Which of 8 crystals that contain sulfur has a maximum atomic spin moment of 1.737 μB, within 0.050 μB? To answer this, the maximum atomic spin moment is calculated for one candidate at a time with PBEsol in GPAW.

Values of the density of states near the Fermi level, taken from earlier calculations, are shown for every candidate in the table.

| candidate | structure | DOS within 0.2 eV of the Fermi level (states/eV per atom) |
|---|---|---|
| Ti3MnS6 | R-3 | 0.45 |
| FeCu2SnS4 | I-42m | 0.40 |
| HfVS4 | R-3m | 0.46 |
| Y2Fe2S3O3 | P-4m2 | 0.64 |
| CoCu2SnS4 | I-42m | 0.46 |
| MnHgSeS | P3m1 | 0.08 |
| BaFeTeS | Pmm2 | 1.05 |
| CoPb3S4 | Cmmm | 0.54 |

Earlier results for crystals that contain sulfur show that those with a higher density of states near the Fermi level mostly have a smaller maximum atomic spin moment, and this guides the choice.

Calculation begins with CoCu2SnS4, which gives 1.795 μB. Because the last result is too high, CoPb3S4 is chosen next for its higher density of states near the Fermi level, 0.54 states/eV per atom. It yields 2.009 μB. Against expectation from the density of states near the Fermi level, the value for CoPb3S4 lies further from the target. Other factors evidently play a part, and the search continues. Since the result exceeds the target, the next candidate is Y2Fe2S3O3, with a higher density of states near the Fermi level of 0.64 states/eV per atom. Its result is 1.717 μB. With this value inside the tolerance, the search is complete after three runs.